Here I looked for the pressure that gives Al3Ga3As2N4 (Amm2) a lattice parameter a of 4.0403 Å, allowing a deviation of 0.0050 Å. All runs used PBE in CP2K. One thing to be aware of is that the setting cannot be varied freely. Runs are possible at 0, 5, 10 and 20 GPa and at no other values.

Starting at 0 GPa, the value is 4.0926 Å.

The current result is too high, and pressure usually shortens the lattice parameters. Putting those two together, the next setting to try was 5 GPa. It gave 4.0518 Å.

The direction was right and the step too small, so the next run goes further, to 10 GPa, with the result 4.0403 Å.

That is within the tolerance, so the search stops here.